Starting from 14 crystals that contain cadmium, candidates were calculated one by one with PBE+rVV10L in VASP to find one with a mean nearest-neighbour distance of 3.051 Å, within 0.030 Å.

The table below gives the known mean atomic mass of each candidate.

```
candidate   structure  mean atomic mass (u)
SrCdHg2       Heusler                150.30
CaLi4CdGe2       R-3m                 40.69
CdTe        rock salt                120.00
CdSe         wurtzite                 95.69
CdPbI4           R-3m                137.87
ScCd        CsCl type                 78.68
Cd2TeSe          P4mm                107.85
ZrCdBr2O2        P4mm                 65.91
CdNi3N          Pm-3m                 60.50
CdSnSb2          P3m1                118.66
CdO         rock salt                 64.20
CaLi4CdSn2       R-3m                 52.21
Cd2TeSe          P3m1                107.85
CdTe         wurtzite                120.00
```

In earlier results for crystals that contain cadmium, those with a higher mean atomic mass mostly also had a larger mean nearest-neighbour distance, and this trend guided the search. The search started from CdSnSb2, which gave 2.820 Å. Being too low, this pointed to a crystal with a higher mean atomic mass. The choice was SrCdHg2, with 150.30 u, and it gave 3.251 Å. A straight line through the last two results put the target at a mean atomic mass of about 135.62 u. Of the crystals left, CdPbI4 came nearest (137.87 u), and it gave 3.136 Å. Since the value was too high, CdTe (rock salt) was calculated next, as its mean atomic mass of 120.00 u was lower. The result was 3.044 Å. With this, the crystal matching 3.051 Å had been found, after four runs.